# Control of the ionisation energy of GeSnSe2S2 (single layer) by way of the biaxial strain in its plane

At which biaxial strain in its plane does the ionisation energy of GeSnSe2S2 (single layer) reach 6.00 eV, within 0.03 eV? Calculations with PBEsol in VASP are used to find out. The accessible settings are limited to -2.4, -1.2, 0, +1.2 and +2.4 %.

Starting at -2.4 %, the calculation returns 5.50 eV. A value too low at the extreme setting leaves settings on one side only. Of these, -1.2 % comes next. Its result is 5.64 eV. A straight line through the last two runs reaches the target at about +1.9 %. The nearest available setting is +2.4 %, which gives 6.01 eV. The target was 6.00 eV. This result is within the tolerance, so no further run is needed.